One at a time, candidates from 9 crystals that contain tantalum are calculated with LDA in VASP, until one shows a density of 6.74 g/cm³ within 0.30 g/cm³. The table below gives the mean atomic mass of every candidate, which is known in advance.

| candidate | structure | mean atomic mass (u) |
|---|---|---|
| TaAgO3 | R-3c | 67 |
| Sc2TaNbO8 | P-1 | 41 |
| Li2TaSbO6 | C2/m | 41 |
| Ta2Nb2AsP3 | C2 | 89 |
| TaNiGe | P6_3mc | 104 |
| Ta3AlCo8 | P3m1 | 87 |
| TaInGe2O6 | Fm-3m | 54 |
| TaNbCr2Al2C2 | P3m1 | 57 |
| K2TaBiO6 | P4/mmm | 56 |

Among crystals that contain tantalum, a higher mean atomic mass has mostly gone with a higher density in earlier results, and the search uses this as a guide.

The first candidate is TaNbCr2Al2C2, with a density of 7.66 g/cm³.

Too high, so TaInGe2O6 is tried next, with a lower mean atomic mass of 54 u. Its result is 6.93 g/cm³.

This crystal is the one that was looked for, so the search ends after two runs.